The goal is to find, among 14 crystals that contain oxygen, one with a band gap on the k-point mesh of 0.47 eV ± 0.09 eV. Each candidate is calculated with PBE+U in VASP. A gap below 0.1 eV counts as zero.

The table lists the formation energy of each candidate, taken from earlier calculations.

| candidate | formation energy (eV/atom) |
|---|---|
| Na3NiAg2O4 (Pmn2_1) | −0.98 |
| LiTbMn6O8 (R3) | −2.11 |
| Ta3NbV4O20 (Pm) | −2.85 |
| Ba2VOF6 (Cc) | −3.72 |
| Eu2V2O5 (Ima2) | −2.80 |
| FeRh2O4 (I4_1/amd) | −1.25 |
| Cr2Cd4O7 (P6_3/mmc) | −1.58 |
| K2MnCr2O7 (P2_1) | −1.99 |
| Mn3CdTeO8 (Fdd2) | −1.64 |
| Ta2Cd2NiO8 (C2/c) | −2.41 |
| Cs2CoSnO3 (Pnma) | −1.52 |
| K3Cr2Co2O8 (Pmmn) | −1.82 |
| Mg4V2O9 (P-3c1) | −2.77 |
| BaV2As2O8 (R-3) | −2.25 |

Earlier results for crystals that contain oxygen show that those with a higher formation energy mostly have a smaller band gap on the k-point mesh. This guides the choice of the next candidate.

Starting with Ta3NbV4O20, we obtain a band gap on the k-point mesh of 2.12 eV.

Too high. The next candidate, Cs2CoSnO3, has a higher formation energy of −1.52 eV/atom and gives 2.12 eV.

The result is above the target. We move to a higher formation energy and try Na3NiAg2O4 (−0.98 eV/atom), which gives 0.50 eV.

This crystal matches the target of 0.47 eV, and the search ends after three runs.